Among 11 crystals of space group P4/mmm, we look for one whose volume per atom is 22.88 Å³, to within 0.90 Å³. Each candidate is calculated in turn with PET-MAD-S 1.6, using UPET.

What we know in advance is the mean atomic mass of each candidate, shown in the table below.

\begin{tabular}{lr}
\hline
candidate & mean atomic mass (u) \\
\hline
Cs2LiAsBr6 & 82.71 \\
HfTiN2 & 63.59 \\
CsRbMg2F6 & 38.10 \\
K2SnPbI6 & 116.55 \\
Cd2TeSe & 107.85 \\
CaSnTe2 & 103.50 \\
NbW3 & 161.11 \\
ScAuTe2 & 124.28 \\
GaInSe2 & 85.62 \\
MgHgS2 & 72.25 \\
HfTi3C4 & 46.27 \\
\hline
\end{tabular}

Earlier results for crystals of space group P4/mmm show that those with a higher mean atomic mass mostly have a larger volume per atom. This guides the choice of the next candidate.

For HfTi3C4, the first candidate, the calculation gives a volume per atom of 10.85 Å³. This is too low, so the next candidate should have a higher mean atomic mass: GaInSe2, with a mean atomic mass of 85.62 u. It gives 23.04 Å³. The result meets the target of 22.88 Å³ within the tolerance, and this crystal is the one sought.